This entry tracks a search over share of La replaced by Y for KLaTe2 (R-3m). The target is a density of 4.634 g/cm³ within 0.007 g/cm³, and each run uses PBEsol in VASP. Runs can be done at 0, 33.3, 66.7 and 100 % only.

At 0 %, the first calculation returns 4.775 g/cm³.

With the starting run at the edge of the range and its value too high, all remaining candidates lie on one side. Result for 33.3 %: 4.729 g/cm³.

Right direction, too short a step. Moving on to 66.7 % gives 4.683 g/cm³.

Still short of the target, though the direction was right. Next is 100 %, with 4.636 g/cm³.

This meets the tolerance. Search finished.